## Finding the biaxial strain in the (001) plane that gives Al2GaInAs3P (Pm) a target density

The question here is at which biaxial strain in the (001) plane the density of Al2GaInAs3P (Pm) reaches 4.350 g/cm³, within 0.006 g/cm³, and we answer it with PBEsol calculations in Quantum ESPRESSO. The settings open to us are 0, +0.5, +1 and +1.5 %, and no runs are possible in between.

The search begins at 0 %, where the value is 4.396 g/cm³. Our current value is too high. Physics points the way here: stretching a crystal usually lowers its density. Following that, we moved to +0.5 % and obtained 4.367 g/cm³. Fitting a straight line through the two most recent results gives about +0.79 %, and the nearest setting, +1 %, yields 4.337 g/cm³. No available setting gives a result within the tolerance. The target, 4.350 g/cm³, falls between what +0.5 % and +1 % produce, and these two are neighbours in the range. Of them, +1 % comes closest at 4.337 g/cm³. Interpolating linearly between the two results puts the target at roughly +0.78 %.